Which biaxial strain in the (001) plane gives Ti4CN3 (C2/m) a density of 5.390 g/cm³, within 0.009 g/cm³? We find out by calculation with PBEsol in VASP. Only the settings 0, +0.75, +1.5 and +2.25 % are open to us.

First run: at +1.5 %, the result is 5.275 g/cm³. At this point the value is too low. A known fact helps here: stretching a crystal usually lowers its density. It points the search toward +0.75 %. The value for +0.75 % is 5.334 g/cm³. A straight line through the last two runs reaches the target at about +0.04 %. The nearest available setting is 0 %. It gives 5.394 g/cm³. That result is close enough to the target of 5.390 g/cm³. The search stops here.